Screening crystals that contain molybdenum by volume per atom

Which of 8 crystals that contain molybdenum has a volume per atom of 15.56 Å³, within 0.04 Å³? Candidates are calculated one at a time, using SG4 in VASP 6.6.1. For every candidate, the mean atomic mass is already known:

| candidate | structure | mean atomic mass (u) |
|---|---|---|
| Ti3Rh2Mo | P4/mmm | 74 |
| Ti3Ru2Mo | P4/mmm | 74 |
| WMo | CsCl type | 140 |
| TaV2MoGe2 | P4mm | 87 |
| Ti3Cu2Mo | P4/mmm | 61 |
| W3Mo | Fm-3m | 162 |
| WMo3 | Fm-3m | 118 |
| Ti3Ni2Mo | P4/mmm | 59 |

Earlier results for crystals that contain molybdenum show a trend. Those with a higher mean atomic mass mostly have a larger volume per atom. This guides the choice.

First up: WMo3, with a calculated volume per atom of 15.46 Å³.

The result falls short of the target. So the search moves to a higher mean atomic mass, picking WMo (140 u). The result is 15.56 Å³.

This crystal meets the target of 15.56 Å³. The search stops.